This search goes through 10 crystals that contain aluminium to find one with a band gap of 1.7 eV within 0.2 eV. The calculations use LAK in VASP, one crystal at a time. The crystal structures used here had been relaxed beforehand with PBE.

For all candidates, the mean atomic mass is known in advance. The values are as follows.

| candidate | structure | mean atomic mass (u) |
|---|---|---|
| Al4Ga4P7N | Cm | 38.6 |
| AlGaAsN | P3m1 | 46.4 |
| TiAl4C4 | P-3m1 | 22.6 |
| Al2O3 | Ia-3 | 20.4 |
| Al2Ga2As3P | R3m | 56.1 |
| Al2B3Sb5 | I-4m2 | 69.5 |
| Al3GaIn4N8 | Cm | 45.1 |
| Sc2AlRu3 | P-3m1 | 70.0 |
| SrHfAl2O6 | Imm2 | 41.6 |
| AlSn2N | P6_3/mmc | 69.6 |

Since earlier results for crystals that contain aluminium show that a higher mean atomic mass mostly goes with a smaller band gap, the mean atomic mass serves as a guide in this search.

For Sc2AlRu3, the first crystal calculated, the result is 0.0 eV. The result lies below the target. We therefore move to a lower mean atomic mass and calculate Al2Ga2As3P (56.1 u), which yields 1.8 eV. The search is complete after two runs, with this crystal as the result.